Calculations with PET-OMat-S, performed in UPET 0.3.1, are used to determine the biaxial strain in the (001) plane at which the in-plane stress of InAuPdPt (Pmm2) equals -0.978 GPa to within 0.200 GPa. Within this study, a crystal can be evaluated at -1, -0.5, +0.5 and +1 % only.

The first run, at +0.5 %, gives 0.938 GPa.

The result up to this point is too high. Given that more stretching needs more tensile stress, the setting -1 % is examined next. It gives -1.821 GPa.

The last two results, joined by a straight line, point to about -0.54 %. Calculation at the nearest available setting, -0.5 %, returns -0.924 GPa.

This is within the tolerance around the target, and no further runs are needed. The search required three runs in total.